Among 10 crystals with the Heusler structure, one is sought whose linear thermal expansion coefficient at 300 K lies within 0.4 ×10⁻⁶/K of 11.9 ×10⁻⁶/K. The linear thermal expansion coefficient at 300 K is obtained candidate by candidate from PET-OMAD-S calculations in UPET 0.3.1. The table below lists the bulk modulus for each candidate, taken from earlier calculations.

| candidate | bulk modulus (GPa) |
|---|---|
| TiAlRu2 | 202.96 |
| Mg2AgRh | 94.06 |
| Y2AgAu | 79.54 |
| ScInNi2 | 127.98 |
| LiZnCu2 | 92.38 |
| LiAl2Ru | 117.65 |
| Al2CuRh | 155.90 |
| TiAlNi2 | 163.89 |
| ZrNi2Sn | 148.18 |
| LiCu2Ge | 98.37 |

In earlier results for crystals with the Heusler structure, those with a higher bulk modulus have mostly shown a smaller linear thermal expansion coefficient at 300 K. The search makes use of this.

The first candidate is Y2AgAu, with a linear thermal expansion coefficient at 300 K of 15.6 ×10⁻⁶/K. The result exceeds the target. The next candidate is therefore LiAl2Ru, whose bulk modulus is higher at 117.65 GPa, and it yields 11.8 ×10⁻⁶/K. This crystal meets the target within the tolerance and is the one sought, found after two runs.